Locating a specified minimum direct gap among crystals that contain potassium

Among 8 crystals that contain potassium, one with a minimum direct gap of 3.584 eV, within 0.030 eV, is sought. Calculations use PBE0@PBE in GPAW, one candidate per run. The geometries used here come from an earlier relaxation with PBE. For guidance, the already known mean atomic mass of the candidates is tabulated below.

<table>
<tr><th>candidate</th><th>structure</th><th>mean atomic mass (u)</th></tr>
<tr><td>KLi6BiO6</td><td>R-3m</td><td>27.6</td></tr>
<tr><td>K2ZrZnO4</td><td>F-43m</td><td>37.3</td></tr>
<tr><td>K2SnBr6</td><td>P4/mnc</td><td>75.1</td></tr>
<tr><td>K2Te</td><td>antifluorite</td><td>68.6</td></tr>
<tr><td>KLiHfN2</td><td>P-4m2</td><td>50.5</td></tr>
<tr><td>K2BiSbO6</td><td>R3</td><td>50.5</td></tr>
<tr><td>KSrHfBiO6</td><td>F-43m</td><td>61.0</td></tr>
<tr><td>KYZr2O6</td><td>Amm2</td><td>40.6</td></tr>
</table>

Among crystals that contain potassium, mean atomic mass and minimum direct gap mostly move in opposite directions in earlier results: a higher mean atomic mass goes with a smaller minimum direct gap. The search uses this.

The first candidate is K2BiSbO6, with a minimum direct gap of 3.652 eV. Since the value exceeds the target, KSrHfBiO6 is chosen next for its higher mean atomic mass of 61.0 u. Result: 3.662 eV. The value for KSrHfBiO6 is further from the target than before, which the rule of thumb does not predict. Other factors besides the mean atomic mass apply, and the search proceeds. To bring the value down, a crystal with a higher mean atomic mass is taken: K2Te, at 68.6 u. Its result is 3.577 eV. This crystal is the one sought. The search is complete.